To locate the biaxial strain in the (0001) plane giving a volume per atom of 12.489 Å³ (within 0.020 Å³) for CoIr (R-3m), a series of PBE calculations was run in Quantum ESPRESSO. The grid of settings comprised -2.25, -1.5, -0.75 and 0 % only.

The search began at 0 %, where the value was 12.919 Å³. Because stretching a crystal usually gives it more volume, and the result up to that point was too high, −0.75 % was chosen next. It gave 12.774 Å³. A linear estimate from the last two runs placed the target near −2.22 %, so the next run was made at −2.25 %, the closest available setting. It gave 12.482 Å³. This lay close enough to the target of 12.489 Å³, and the search stopped after three runs.